Among 8 crystals of space group P4/mmm, I looked for one with an elastic constant C33 of 56 GPa, give or take 7 GPa. Each candidate was calculated separately with PBEsol in VASP.

Here is the mean nearest-neighbour distance for each candidate, taken from earlier calculations:

| candidate | mean nearest-neighbour distance (Å) |
|---|---|
| BaNa2NCl | 2.612 |
| Al2Cu | 2.491 |
| MgZn | 2.821 |
| ScTlTe2 | 3.247 |
| Hf3TiN4 | 2.171 |
| ZnNi | 2.483 |
| ZnPd | 2.627 |
| ZnPt | 2.653 |

What helps here is that, in earlier results for crystals of space group P4/mmm, a larger mean nearest-neighbour distance has mostly come with a lower elastic constant C33. So the mean nearest-neighbour distance can guide which one to check.

1. Starting with Al2Cu, the calculated elastic constant C33 is 160 GPa.
2. Since the result is above the target, I picked a crystal with a larger mean nearest-neighbour distance, ZnPt with 2.653 Å, and got 243 GPa.
3. ZnPt went in the opposite direction to what the mean nearest-neighbour distance suggested, so the mean nearest-neighbour distance is only a rough guide. Since the result is above the target, I picked a crystal with a larger mean nearest-neighbour distance, MgZn with 2.821 Å, and got 57 GPa.

MgZn comes out at 57 GPa, which is close enough to 56 GPa. The search took three runs.